The pressure at which ZnSe (wurtzite) reaches a chosen volume per atom

We look for the pressure that brings the volume per atom of ZnSe (wurtzite) to 21.471 Å³, allowing a deviation of 0.060 Å³. Each run uses PET-OMAD-S in UPET 0.3.1. Runs are possible at 0, 1, 2, 3 and 4 GPa and at no other setting.

A first run is made at 0 GPa, and it gives 22.374 Å³. The value so far is too high. Since pressure lowers the volume per atom, the next setting to try is 1 GPa, which gives 22.041 Å³. A linear estimate based on the last two runs gives about 2.7 GPa. Running at the nearest setting, 3 GPa, yields 21.431 Å³. No more runs are needed, since this result is within the tolerance of the target.